A screen of crystals of two elements by mean nearest-neighbour distance

The question here is which of 11 crystals of two elements reaches a mean nearest-neighbour distance of 1.588 Å, give or take 0.040 Å. We calculated the mean nearest-neighbour distance one candidate at a time, using SCAN+rVV10 in VASP.

For every candidate the mean atomic mass is already known, and we list it here.

```
candidate	mean atomic mass (u)
SiO2 (P3_221)	20.0
Al2S3 (I4_1md)	30.0
PdO2 (CdI2 type)	46.1
LaN (P6_3/mmc)	76.5
CdTe (P3_121)	120.0
BeS (P-3m1)	20.5
TiO2 (rutile)	26.6
TiAg3 (P6_3/mmc)	92.9
TiO2 (P4_2/mnm)	26.6
AsS (NiAs type)	53.5
BaO (P6_3/mmc)	76.7
```

Among crystals of two elements, earlier results show that a larger mean nearest-neighbour distance is mostly found where the mean atomic mass is higher. This guided our choice.

First we calculated TiAg3: 2.864 Å. This is too high, so next we tried a crystal with a lower mean atomic mass: SiO2, whose mean atomic mass is 20.0 u. It gives 1.610 Å. This crystal fits the target of 1.588 Å, and the search ends after two runs.